Target: a volume per atom of 22.336 Å³ for GaAs (zinc blende), tolerance 0.060 Å³. Variable: biaxial strain in the (001) plane. Calculations: PBEsol in Quantum ESPRESSO 7.5. Only the settings -4.5, -3, -1.5 and 0 % can be run.

Starting at 0 %, the calculation gives 22.715 Å³.
Stretching a crystal usually gives it more volume. With the value too high, this points to -3 % as the next setting. Result: 21.940 Å³.
From a straight line through the two latest results, the target falls at roughly -1.5 %. The closest available setting is -1.5 %. It yields 22.328 Å³.
This satisfies the tolerance, so no further runs are needed. Total: three runs.